I search 15 crystals that contain antimony for a transverse speed of sound of 2.655 km/s, within 0.050 km/s, calculating each candidate in turn with LDA in CP2K.

For each candidate, the mean nearest-neighbour distance from earlier calculations is:

| candidate | structure | mean nearest-neighbour distance (Å) |
|---|---|---|
| SbAs3 | Pm | 2.567 |
| Ga4SbAsP2 | P-42m | 2.408 |
| Ga3Sb2P | Imm2 | 2.438 |
| Al3SbAs2 | P3m1 | 2.470 |
| Ga3InSb4 | P-43m | 2.656 |
| BSbO4 | I-4 | 1.537 |
| AlSb | wurtzite | 2.639 |
| Al3Ga3Sb2As3P | P31m | 2.430 |
| GaInSbAs | Pmm2 | 2.563 |
| Al3SbAsP | P3m1 | 2.433 |
| Ga5In3Sb8 | I-4m2 | 2.665 |
| SnSb2Te2Se2 | R-3m | 2.942 |
| Bi3Sb | Pm | 2.987 |
| Al2Ga2Sb3As | R3m | 2.555 |
| AlGaIn2Sb4 | Pmm2 | 2.682 |

For crystals that contain antimony, earlier results link a larger mean nearest-neighbour distance to a lower value of transverse speed of sound in most cases. I pick candidates with this in mind.

The first candidate is Al3Ga3Sb2As3P, with a transverse speed of sound of 2.960 km/s. The result is above the target. Next is AlSb, with a larger mean nearest-neighbour distance of 2.639 Å, which gives 2.690 km/s. That matches the target of 2.655 km/s within the tolerance, and I stop after two runs.